Search among films with (001) faces that contain germanium for a target density of states near the Fermi level

Using PBE in CP2K, calculate the density of states near the Fermi level of 10 films with (001) faces that contain germanium one by one until one comes to 0.475 states/eV per atom within 0.020 states/eV per atom.

From previous calculations, the mean nearest-neighbour distance of each candidate is as follows.

| candidate | crystal structure | film | mean nearest-neighbour distance (Å) |
|---|---|---|---|
| Ta3Si3GeSn2(001) | – | 13 Å, Sn at the surface | 2.653 |
| CoNi2IrSi2Ge2(001) | – | 9 Å, Ir at the surface | 2.347 |
| NiIrGe(001) | P4/nmm | 18.3 Å | 2.459 |
| CoPtSiGe(001) | P2_1 | 11.0 Å | 2.380 |
| Ni3Si2Ge(001) | – | 8 Å, Ge at the surface | 2.299 |
| TaW2Si2Ge(001) | – | 12 Å, Ta at the surface | 2.632 |
| TiW2Si2Ge(001) | – | 12 Å, Ti at the surface | 2.624 |
| Ni4SiGe3(001) | – | 12 Å, Si at the surface | 2.337 |
| AlMoGe(001) | – | 8 Å, Al at the surface | 2.653 |
| Ni4Si3Ge(001) | – | 11 Å, Ge at the surface | 2.295 |

Earlier results for films with (001) faces that contain germanium show that those with a larger mean nearest-neighbour distance mostly have a higher density of states near the Fermi level. Used this to choose the next candidate.

Run 1: AlMoGe(001), with a density of states near the Fermi level of 0.846 states/eV per atom. The value is too high, so the next pick has a smaller mean nearest-neighbour distance. CoPtSiGe(001), with 2.380 Å, gives 0.469 states/eV per atom. This is the crystal sought (target 0.475 states/eV per atom). Search stopped after two runs.